Among 9 crystals of space group R3m, we look for one with a maximum zone-centre phonon frequency without LO shift of 337.54 cm⁻¹, to within 8.00 cm⁻¹. Candidates are calculated one after another with Stillinger-Weber in LAMMPS.

The mean atomic mass of each candidate is already known and is listed below.

| candidate | mean atomic mass (u) |
|---|---|
| Zn3Hg2Se2S3 | 85.1 |
| Hg2SeS | 128.1 |
| Cd4HgTe3Se2 | 119.1 |
| Zn3Hg5Se7S | 111.5 |
| Zn2Cd2Te3Se | 102.2 |
| CdHg4S5 | 107.5 |
| Zn5TeSe4 | 77.0 |
| Zn3Hg2S5 | 75.8 |
| CdHg4Te5 | 155.3 |

Earlier results hold a useful trend for crystals of space group R3m. Their maximum zone-centre phonon frequencies without LO shift mostly fall as their mean atomic masses rise, so a higher mean atomic mass points to a lower maximum zone-centre phonon frequency without LO shift, and this guides the choice.

For the first candidate, CdHg4Te5, the result is 197.93 cm⁻¹. This is too low, so the next candidate has a lower mean atomic mass: Zn3Hg5Se7S, at 111.5 u. It gives 342.40 cm⁻¹. Its value matches the target of 337.54 cm⁻¹ within the tolerance, so this is the crystal we were looking for.